The biaxial strain in the (0001) plane at which the band gap of MoTe2 (P6_3/mmc) reaches 0.99 eV, within 0.01 eV, was determined from G0W0@PBE calculations performed with VASP 6.6.1. The crystal structures had been relaxed beforehand with rev-vdW-DF2. No runs are possible at settings other than -1, 0, +1 and +2 %.

The first calculation, performed at 0 %, yielded 0.97 eV.

The value was too low. To establish the direction of the change, a further run was carried out at +2 %, which gave 0.89 eV.

Since the previous change moved the result away from the target, the next run was made on the opposite side, at -1 %, yielding 0.99 eV.

This result agrees with the target within the tolerance, so that no further runs were required.